We want the pressure at which CdSiSbN (P3m1) has a mean nearest-neighbour distance of 2.0880 Å, to within 0.0007 Å, and we find it with PBE calculations in VASP 6.6.1. The choice is limited to the settings that can actually be calculated, namely 0, 0.5, 1 and 1.5 GPa.

The first run, at 0.5 GPa, gives 2.0892 Å. The value so far is too high. Since pressure usually brings the atoms closer together, the next setting to try is 1.5 GPa, which gives 2.0825 Å. The results at 0.5 GPa and 1.5 GPa fall on either side of the target, so we try 1 GPa, between the two. It gives 2.0858 Å. Neither 0.5 GPa nor 1 GPa works. These neighbouring settings give results on either side of the target of 2.0880 Å, but both fall outside the tolerance. The best we can do is 0.5 GPa, which gives 2.0892 Å, while a straight line between the two results crosses the target at about 0.68 GPa.